Aim of this series: the share of S replaced by Se giving MgS (rock salt) a band gap of 3.110 eV within 0.100 eV, found from runs with rSCAN in GPAW 26.7.0. We could run the calculations at 0, 50, 75 and 100 %, and at no other settings.

The first run, at 0 %, gave 3.453 eV. The first run had used a setting at one end of the range, and its result was too high. Only settings on one side were left, so 75 % came next. It gave 2.571 eV. A linear estimate placed the target at about 29 %. The run was made at 50 % instead, as the nearest possible setting, and gave 2.815 eV. No setting met the target of 3.110 eV. The neighbouring settings 0 % and 50 % bracketed it, but neither result was within the tolerance. The closest was 50 %, with 2.815 eV. A straight line between the two results reached the target at about 27 %.